This search asks at which share of Sr replaced by Ca the entropy at 298 K of SrO (rock salt) reaches 22.88 J/(K·mol of atoms), within 0.40 J/(K·mol of atoms). PBEsol calculations in VASP 6.6.1 answer it. For this question, the data set offers runs at 0, 25, 50, 75 and 100 % and nowhere else.

We start at 25 % and obtain 26.93 J/(K·mol of atoms). Too high, but one run leaves the direction unknown. We therefore run at 0 %, which yields 27.34 J/(K·mol of atoms). The value moves away from the target. We switch direction and run at 75 %, which yields 22.77 J/(K·mol of atoms). The result is close enough to the target, and no further run is needed.

The table below gives each run in the sequence in which it took place.

```json
[
  {"share replaced (%)": 25, "entropy at 298 K (J/(K·mol of atoms))": 26.93},
  {"share replaced (%)": 0, "entropy at 298 K (J/(K·mol of atoms))": 27.34},
  {"share replaced (%)": 75, "entropy at 298 K (J/(K·mol of atoms))": 22.77}
]
```